### Pressure as a control of the mean nearest-neighbour distance in AlGa2AsN4 (P-4m2)

For AlGa2AsN4 (P-4m2), we seek the pressure giving a mean nearest-neighbour distance of 1.953 Å, with a tolerance of 0.002 Å, from PBE calculations carried out in SIESTA. Calculations are available only at 0, 3, 6, 9 and 12 GPa.

Starting at 3 GPa, we obtain 1.976 Å.

The value so far is too high. Since pressure usually brings the atoms closer together, the next run used 9 GPa, which gave 1.953 Å.

With this, the search for 1.953 Å is complete after two runs.